The aim is to locate the biaxial strain in the (001) plane for which the density of ScAl2GaP4 (P4/mmm) comes to 3.502 g/cm³ within 0.007 g/cm³, using MACE-MPA-0 in MACE. Keep in mind that the available settings are limited to 0, +1, +2 and +3 %.

The search begins at 0 %, which gives 3.550 g/cm³. The value so far is too high, and since stretching a crystal usually lowers its density, the next setting to try is +1 %, which gives 3.499 g/cm³. This is close enough to the target of 3.502 g/cm³, and the search ends after two runs. For exactly 3.502 g/cm³, the interpolation between runs points to roughly +0.94 %.